Task: find the biaxial strain in the (110) plane that brings the band gap of ZrSiO4 (I4_1/amd) to 4.388 eV. The result may deviate by 0.020 eV. We compute with vdW-DF-C09 in SIESTA 5.4.2. We can run the calculation at 0, +1.5, +3 and +4.5 %, and at no other setting.

A run at 0 % comes first. It returns 4.619 eV. An extreme setting was tried first. The value there is too high. Only one direction is left open. Setting +1.5 % is run next. It yields 4.540 eV. A straight line through the last two runs reaches the target at about +4.4 %. The nearest available setting is +4.5 %. It gives 4.239 eV. The linear estimate from the last two runs is about +3.0 %. We run the nearest setting, +3 %. The result is 4.393 eV. This is close enough. The search is complete after four runs.